Setting the density of SiGeO4 (C2) by adjusting the biaxial strain in the (001) plane

Problem: find the biaxial strain in the (001) plane for which the density of SiGeO4 (C2) is 2.65 g/cm³, within 0.01 g/cm³. Method: calculations with SevenNet-l3i5, carried out in SevenNet. The available settings are 0, +1.5, +3 and +4.5 %, and no other values can be run.

The search begins with a run at 0 %, which gives 2.80 g/cm³. It is known that stretching a crystal usually lowers its density. Since the value so far is too high, this points the search toward +3 %, and that setting gives 2.65 g/cm³. This is within the tolerance of the target, so the search ends here.